r2SCAN calculations in VASP 6.6.1 locate the biaxial strain in the (110) plane that gives CoSi (P2_13) a density of 7.01 g/cm³, within 0.03 g/cm³. We can run calculations only at -3, -1.5, 0, +1.5 and +3 %.

A first calculation at +1.5 % returns 6.73 g/cm³. The current result is too low, and stretching a crystal usually lowers its density. The search therefore tries 0 % next and obtains 6.86 g/cm³. The straight line through the two latest runs hits the target at about -1.7 %. We take -1.5 %, the nearest setting, and obtain 6.99 g/cm³. This lies within the tolerance around the target of 7.01 g/cm³, so the search stops after three runs.